Finding the pressure that gives C5F4 (P2_1/c) a wanted density

Question: at what pressure is the density of C5F4 (P2_1/c) equal to 2.223 g/cm³, within 0.009 g/cm³? Method: rVV10 calculations with the unnamed code. Only the settings 0, 0.5, 1 and 1.5 GPa are available for runs.

We start at 0 GPa and get 2.095 g/cm³.

The value is too low. Since pressure raises the density, the next setting to try is 1 GPa, which gives 2.225 g/cm³.

That is close enough to 2.223 g/cm³, so we stop.

Between the runs, exactly 2.223 g/cm³ would lie at about 0.985 GPa, by interpolation.